The aim is to find the biaxial strain in the (0001) plane that brings the band gap of Si3Ge3N8 (R3) to 2.71 eV, within 0.02 eV. This is done by a sequence of calculations with PBE in GPAW. The settings open to calculation are restricted to -1, -0.5, 0, +0.5 and +1 %.

A first calculation is made at -1 %, giving 2.98 eV. The first run was made at the outermost setting available, and the value it gave lies above the target. Only settings on one side therefore remain, and the next run is made at 0 %, which gives 2.85 eV.

If the last two runs are joined by a straight line, the target is reached at about +1.08 %. The nearest setting that can be used is +1 %, where the value is 2.59 eV. A straight line through the last two runs reaches the target at about +0.54 %. The nearest available setting is +0.5 %, which gives 2.72 eV. The tolerance is thereby met, and no further runs are needed.